Which biaxial strain in the (0001) plane gives Co3Pd (R-3m) the mean nearest-neighbour distance we want?

The task is to find the biaxial strain in the (0001) plane at which Co3Pd (R-3m) has a mean nearest-neighbour distance of 2.5082 Å, within 0.0007 Å. I use MEAM in LAMMPS 22 Jul 2025 for the calculations. I can only run the calculations at -2.25, -1.5, -0.75 and 0 %, so the answer must be picked from these settings.

I begin with 0 %, which yields 2.5170 Å. The current result is too high. I use the fact that stretching a crystal usually moves its atoms apart to choose the side, and run −0.75 %. The result is 2.5135 Å. I keep going the same way, to −1.5 %, since the last step was right but too short. It yields 2.5100 Å. Still not far enough, although the direction is right. The run at −2.25 % gives 2.5067 Å. The search ends without a match. The target of 2.5082 Å lies between the results for −2.25 % and −1.5 %, which are neighbours, yet both miss the tolerance. I report −2.25 % as the closest, with 2.5067 Å. Interpolating linearly between the two gives about −1.91 %.